Finding the pressure at which BaHfTi2O6 (P4/mmm) reaches a target volume per atom

Which pressure gives BaHfTi2O6 (P4/mmm) a volume per atom of 11.8 Å³? We accept results within 0.1 Å³. The calculations use VASP with r2SCAN. Only a fixed set of settings can be used. These are 0, 4, 8 and 16 GPa.

The first run, at 4 GPa, gives 11.6 Å³. With the value too low, and knowing that pressure lowers the volume per atom, we choose 0 GPa. This run gives 11.8 Å³. This meets the target. The search is over after two runs.